This section finds the shear strain between [001] and [110] giving Ba2HfTiO6 (P4/mmm) a mean nearest-neighbour distance of 2.1685 Å, within 0.0004 Å, using PBEsol calculations in VASP. The data set contains runs at 0, +1.5, +3 and +4.5 % and at no other settings.

A first calculation at 0 % gives 2.1714 Å.
The search started at an end of the setting range. That run gave a value above the target, so the remaining candidates all lie on one side of it. +1.5 % is next and gives 2.1685 Å.
This value meets the target within the tolerance, and the search is finished after two runs.